The task is to find, among 12 crystals that contain cadmium, one whose minimum direct gap is 2.27 eV within 0.07 eV. Candidates are calculated one by one with r2SCAN, using GPAW. Before these calculations, all structures were relaxed with PBE. As a guide, the known mean atomic mass of each candidate is collected in the table that follows.

| candidate | structure | mean atomic mass (u) |
|---|---|---|
| In2CdTe4 | I-4 | 121.8 |
| ZnCdHgTe3 | P3m1 | 126.9 |
| Zn3CdO4 | P3m1 | 46.6 |
| Mg3CdHg2Te6 | Pm | 112.7 |
| ZnCdTe2 | P6_3mc | 108.2 |
| Cd2SiSnN4 | Pc | 53.5 |
| CdSiO3 | C2/m | 37.7 |
| Cd2SiO4 | I4/mmm | 45.3 |
| ZnCdTe2 | P-4m2 | 108.2 |
| CdZnS2 | P3m1 | 60.5 |
| In2CdS4 | spinel | 67.2 |
| CdTe | wurtzite | 120.0 |

Earlier results for crystals that contain cadmium show that those with a higher mean atomic mass mostly have a smaller minimum direct gap. This trend guides the choice of candidates.

1. A first calculation, for Cd2SiSnN4, yields a minimum direct gap of 0.93 eV.
2. Since the value falls short of the target, the search moves to CdSiO3, whose mean atomic mass of 37.7 u is lower. Its result is 2.71 eV.
3. Fitting a straight line to the last two results gives about 41.6 u as the mean atomic mass for the target. With 45.3 u, Cd2SiO4 is the nearest candidate left, and it comes out at 2.29 eV.

That matches the target of 2.27 eV within the tolerance, so this is the crystal that was looked for.